Finding a crystal with a target ionisation energy among films that contain mercury

The question here is which of 8 films that contain mercury has an ionisation energy of 5.52 eV, within 0.04 eV. The ionisation energy was calculated with LDA in PySCF 2.15.1, for one candidate at a time. We did not relax the structures again. They had already been relaxed with PBEsol.

Below, the candidates are listed together with their band gap from earlier calculations.

```
candidate         crystal structure                     film  band gap (eV)
Hg2SeS(110)                       –    9 Å, S at the surface            0.6
CdHgTeS(11-20)                  R3m                    8.7 Å            0.9
HgS(10-10)                   P3_221                    8.3 Å            1.2
CdHgS2(100)                  Pmn2_1                    8.3 Å            1.3
HgSe(11-20)                wurtzite                    8.7 Å            0.8
Hg2TeSe(110)                      –   9 Å, Te at the surface            0.5
Hg2Pb3Te5(11-20)                  –  11 Å, Hg at the surface            0.2
Hg5Se4S(11-20)                  R3m                    8.6 Å            0.5
```

Earlier results for films that contain mercury show that those with a larger band gap mostly have a higher ionisation energy. We use this to guide the choice of candidates.

1. The first candidate is HgS(10-10), whose ionisation energy comes out as 6.03 eV.
2. The value lies above the target. A crystal with a smaller band gap is therefore next: HgSe(11-20), whose band gap is 0.8 eV. It gives 5.52 eV.

This crystal is the one we were looking for, and the search ends here.